Goal: find the biaxial strain in the (110) plane at which the in-plane stress of V2GaO4 (spinel) reaches -5.82 GPa, within 0.60 GPa. We run PET-MAD-S 1.6 calculations in UPET 0.3.1. The setup allows runs at -2, -1, +1 and +2 % and at no other settings.

First run at +2 %: 5.61 GPa. We know that more stretching needs more tensile stress. With the value too high, the next setting is -1 %, and it returns -2.69 GPa.

A straight line through the last two runs reaches the target at about -2.1 %. The nearest available setting is -2 %, and it gives -5.41 GPa. That lies close enough to -5.82 GPa, and the search ends after three runs.